## Finding the shear strain between [0001] and [11-20] that gives Li2TaSbO6 (R3) a set band gap

For Li2TaSbO6 (R3), the shear strain between [0001] and [11-20] that gives a band gap of 3.087 eV, within 0.007 eV, is sought with PBEsol calculations in Quantum ESPRESSO. Runs can be made at 0, +1.5, +3 and +4.5 % and at no other settings.

A first calculation at 0 % yields 3.130 eV. The first run used the extreme setting and gave a value that is too high, so only settings on one side remain. The next is +1.5 %, which gives 3.083 eV. That is close enough to 3.087 eV, within tolerance, so no further run is made. Interpolating between runs puts exactly 3.087 eV at about +1.37 %.